# Which of the crystals that contain lanthanum has the formation energy we are after

Here is the search for a formation energy of -0.5152 eV/atom, within 0.1000 eV/atom, among 9 crystals that contain lanthanum. Each candidate was calculated in turn with PBE in Quantum ESPRESSO 7.5.

From calculations done before, the volume per atom of each candidate is as follows:

```
candidate,volume per atom (Å³)
LaCuNCl (R3m),23.4
LaY (R3m),34.8
La2ZnPd (P4/mmm),25.8
LaAl2BiO6 (I-42m),11.1
La2ScInO6 (P2_1/c),14.0
LaYCuO4 (Aem2),13.3
LaLuO3 (P3m1),14.6
LaBiO3 (R3c),17.7
CsLaBi (I4/mmm),47.4
```

Earlier results for crystals that contain lanthanum show that those with a larger volume per atom mostly have a higher formation energy as well, so I used that to guide the choice.

The first candidate was LaAl2BiO6, and its formation energy came out as -2.6454 eV/atom. With the result too low, LaY came next because of its larger volume per atom (34.8 Å³). It gave 0.0006 eV/atom. Too high, so I picked La2ZnPd, whose volume per atom of 25.8 Å³ is smaller. Its result was -0.5162 eV/atom. That puts it within the tolerance, so I stopped the search with this crystal.